The question for AlInP2 (R3m) is this: at which biaxial strain in the (0001) plane does its band gap come to 1.48 eV, within 0.03 eV? Calculations with HSE06@PBE in GPAW 26.7.0 will tell us. The crystal structures used here had been relaxed beforehand with PBE. The calculations, however, can be carried out only at -4.5, -3, -1.5 and 0 %, so any answer has to come from among these settings.

The first run, at −3 %, gives 1.74 eV. The value is above the target, but from one run alone we cannot tell in which direction to go. A second run at −4.5 % gives 1.50 eV. This meets the target of 1.48 eV within the tolerance, which brings the search to an end.